# Finding a crystal with a given minimum direct gap among crystals of space group R-3m that contain oxygen

Among 12 crystals of space group R-3m that contain oxygen, we look for a minimum direct gap of 6.87 eV within 0.20 eV. Candidates are run one after another with G0W0@PBE in VASP. Prior to these calculations, each structure was relaxed using PBEsol. The table below lists the mean atomic mass of each candidate, which is already known.

| candidate | mean atomic mass (u) |
|---|---|
| Cu3AgO2 | 55.08 |
| Cu3AuO2 | 69.93 |
| LiGaO2 | 27.17 |
| BiOF | 81.33 |
| YOF | 41.30 |
| LiInO2 | 38.44 |
| CuScO2 | 35.12 |
| NaScO2 | 24.99 |
| GaCuO2 | 41.32 |
| LiRhO2 | 35.46 |
| RbTlO2 | 80.46 |
| LiAlO2 | 16.48 |

Earlier results for crystals of space group R-3m that contain oxygen show that those with a higher mean atomic mass mostly have a smaller minimum direct gap. This guides the choice of candidates.

The first candidate is Cu3AuO2, with a minimum direct gap of 0.89 eV. Too low. Moving to a lower mean atomic mass, we try LiAlO2 (16.48 u) and get 9.35 eV. A straight line through the last two results puts the target at a mean atomic mass of about 32.15 u. Of the candidates left, CuScO2 comes nearest with 35.12 u, and it gives 3.63 eV. The linear estimate from the last two results is a mean atomic mass of about 24.56 u. NaScO2, with 24.99 u, is nearest among those left and gives 6.92 eV. Here the search ends, since this is the crystal that was looked for.